**Searching crystals of space group I-4 for a target band gap**

Which of 10 crystals of space group I-4 has a band gap of 1.9 eV, within 0.1 eV? The band gap is determined for one candidate at a time with ABINIT using PBE. The crystal structures used here had previously been relaxed with PBEsol. The table below gives the mean atomic mass of each candidate, which is known beforehand.

\begin{tabular}{lr}
\hline
candidate & mean atomic mass (u) \\
\hline
MgCdSi2As4 & 61.6 \\
GaInTe5 & 117.5 \\
Ga2HgS4 & 66.9 \\
Al2HgS4 & 54.7 \\
GaPO4 & 27.4 \\
AlGaHgS4 & 60.8 \\
Zr2SiGeO8 & 34.3 \\
ZrHfSiGeO8 & 41.5 \\
Al5SbP4 & 38.1 \\
Hf2SiGeO8 & 48.8 \\
\hline
\end{tabular}

Earlier results for crystals of space group I-4 show that those with a higher mean atomic mass mostly have a smaller band gap, and this trend guided the choice of candidates.

Calculated first, Al2HgS4 has a band gap of 2.2 eV.

Because the last value is too high, AlGaHgS4 is chosen next for its higher mean atomic mass of 60.8 u, yielding 1.9 eV.

As this result meets the target within the tolerance, this crystal is the one being looked for, and the search was complete after two runs.